I looked for the pressure at which AlB2N3 (Cmc2_1) has a mean nearest-neighbour distance of 1.610 Å, within 0.001 Å. The runs used PBE in GPAW 26.7.0. We can only run it at 0, 4, 8, 12 and 16 GPa.

I started at 0 GPa. That gave 1.616 Å.

The value so far is too high. We know that pressure usually brings the atoms closer together. So I tried 4 GPa next. It gives 1.610 Å.

This lies within the tolerance of the target. The search took two runs.